This search looks for the uniaxial strain along z that gives MgTe (wurtzite) a volume per atom of 32.88 Å³ ± 0.05 Å³. The runs are made with LDA in the unnamed plane-wave code. Runs are possible only at 0, +0.6, +1.2, +1.8, +2.4 and +3 %.

A first calculation at 0 % yields 32.30 Å³.

So far the value is too low. It is known that stretching a crystal usually gives it more volume. This points to +1.2 % as the next setting. The result is 32.69 Å³.

A straight line through the last two runs reaches the target near +1.78 %. The nearest available setting is +1.8 %, which gives 32.88 Å³.

This lies within the tolerance. The search ends after three runs.